For ScAl3 (Cu3Au type), the goal is a volume per atom of 19.7 Å³, with a tolerance of 0.1 Å³. The setting to vary is the isotropic strain, and each run is an r2SCAN calculation in the unnamed plane-wave code. The available runs cover -3.47, 0, +0.62, +4.29 and +4.86 % and nothing in between.

The search opens at 0 %, where the result is 17.1 Å³. It is known that a stretched lattice has more volume per atom. With the current value too low, the search moves to +4.29 % and obtains 19.4 Å³. A linear estimate based on the last two runs lands at about +4.85 %, so the next run uses +4.86 %, the nearest available setting. It gives 19.7 Å³. This result falls inside the tolerance, and the search stops here.